Using MACE 0.3.16 with MACE-MPA-0, we search for the strain along [11-20] under uniaxial stress at which the maximum zone-centre phonon frequency without LO shift of BP (wurtzite) equals 505.14 cm⁻¹, allowing 0.60 cm⁻¹. Runs can be performed at -3, -1.5, 0, +1.5 and +3 %, but not at any intermediate setting.

At 0 %, the first result is 509.68 cm⁻¹.
The value is above the target. A second run at -1.5 % is needed to find the direction, and gives 513.86 cm⁻¹.
A linear estimate from the last two results points to about +1.6 %, so we run at +1.5 % and obtain 506.25 cm⁻¹.
Not far enough yet. Continuing to +3 % gives 503.12 cm⁻¹.
We close the search with +1.5 % as the best setting, at 506.25 cm⁻¹, though it is outside the tolerance. The target of 505.14 cm⁻¹ lies between the results for the neighbours +1.5 % and +3 %, and a straight line between them meets it at about +2.0 %.